Calculations with PBEsol in Elk 10.4.9 were used to find the pressure at which NiPtRu2 (P2/m) attains a Fermi velocity of 3.029 ×10⁵ m/s, within 0.007 ×10⁵ m/s. The crystal structures had previously been relaxed with PBE. Only the values 0, 3, 6 and 12 GPa can be sampled in the calculations.

The calculation at 0 GPa, the first of the series, gave 2.992 ×10⁵ m/s. Since the first run, at the outermost setting, gave too low a value, only one direction was left open. Accordingly, 3 GPa was examined next, and 3.030 ×10⁵ m/s was obtained. The target of 3.029 ×10⁵ m/s was thus met within the tolerance, and no further runs were made. Interpolation between the runs places exactly 3.029 ×10⁵ m/s at about 2.92 GPa.